At which biaxial strain in its plane does NbWTe2S2 (single layer) have a mean nearest-neighbour distance of 2.5266 Å? A deviation of up to 0.0006 Å is accepted. The search uses PET-MAD-S 1.6 calculations run in UPET 0.3.1. Runs are possible only at the following settings: -1, -0.5, 0, +0.5 and +1 %.

The search starts at +0.5 %. The result is 2.5322 Å.

The last result was too high. It follows from physics that stretching a crystal usually moves its atoms apart. The search accordingly proceeds to -0.5 %. The run gives 2.5263 Å.

This matches the target of 2.5266 Å closely enough. The search ends.